## A target minimum optical phonon frequency among crystals of space group R3m

One of 10 crystals of space group R3m is to be found whose minimum optical phonon frequency is 102.1 cm⁻¹, to within 3.0 cm⁻¹. PBEsol calculations in VASP treat one candidate at a time. Table: mean nearest-neighbour distance for each candidate, from earlier calculations.

| candidate | mean nearest-neighbour distance (Å) |
|---|---|
| Zn2PI | 2.3929 |
| TiCdAsP | 2.3899 |
| GaIn4As3P2 | 2.5432 |
| Hg5TeSeS3 | 2.5916 |
| Be3CdSe3S | 2.2365 |
| GaSiP | 2.3225 |
| KNbO3 | 2.0724 |
| MgGaInO4 | 1.9877 |
| KNbS3 | 2.4984 |
| KNbSe3 | 2.6287 |

For crystals of space group R3m, a larger mean nearest-neighbour distance has mostly gone with a lower minimum optical phonon frequency in earlier results, and the choice follows this.

1. The search starts with GaIn4As3P2, which gives 32.9 cm⁻¹.
2. The value falls short of the target, so the choice moves to a smaller mean nearest-neighbour distance. GaSiP (2.3225 Å) gives 70.3 cm⁻¹.
3. Drawing a straight line through the last two results gives a mean nearest-neighbour distance of about 2.1348 Å. The closest remaining crystal is KNbO3, at 2.0724 Å, with 179.3 cm⁻¹.
4. Linear estimate from the last two results: mean nearest-neighbour distance about 2.2495 Å. The nearest remaining candidate, Be3CdSe3S at 2.2365 Å, gives 82.3 cm⁻¹.

All four runs are done, and none gives the wanted crystal. By the search rule and the results, its mean nearest-neighbour distance should be between 2.0724 Å and 2.2365 Å, but no untried candidate falls there. The closest result was 82.3 cm⁻¹, for Be3CdSe3S.